## Identifying, among crystals that contain hafnium, a crystal with a specified bulk modulus

Among 10 crystals that contain hafnium, a crystal is sought with a bulk modulus of 188.86 GPa, within a tolerance of 3.00 GPa. The bulk modulus of each candidate is calculated in turn with PET-OMat-S, using UPET 0.3.1. For each candidate, the formation energy has been determined in earlier calculations. These values are collected below.

```
candidate   structure  formation energy (eV/atom)
HfSi3Ge2C2        R3m                      0.1124
HfTiN          Pmn2_1                     −1.2937
ZrHf3N4          R-3m                     −1.8143
HfTiV2C2N2     P4/mmm                     −0.9658
HfNb5C5            Cm                     −0.6657
Hf2SiN3          C2/m                     −1.0484
HfFe6Si6       P6/mmm                     −0.4800
HfSiN2         P4/mmm                     −0.6077
Zr2Hf3CN4         R3m                     −1.6789
HfNb4C2N3         R3m                     −0.9384
```

The choice is guided by a trend in earlier results for crystals that contain hafnium: those with a higher formation energy mostly show a lower bulk modulus. The search begins with HfFe6Si6, whose bulk modulus is calculated to be 178.60 GPa. The result lies below the target. A candidate with a lower formation energy is therefore selected, namely HfSiN2, at −0.6077 eV/atom, and its calculation yields 191.48 GPa. The result matches the target of 188.86 GPa, so this crystal is the one sought.